Workflow record: volume per atom of BaGe3SnO9 (P-6c2) controlled by pressure

For BaGe3SnO9 (P-6c2), the pressure was sought at which the volume per atom equalled 15.35 Å³ to within 0.10 Å³. The runs used rigid-ion Morse in LAMMPS. Calculations could be carried out only at 0, 4, 8 and 16 GPa.

The first run, at 16 GPa, gave 13.91 Å³. The current value was too low, and pressure lowers the volume per atom. Accordingly, 4 GPa was chosen as the next setting. Its run gave 15.36 Å³. The tolerance was met at this point, and the search ended. By interpolation, 15.35 Å³ exactly would lie at about 4.08 GPa.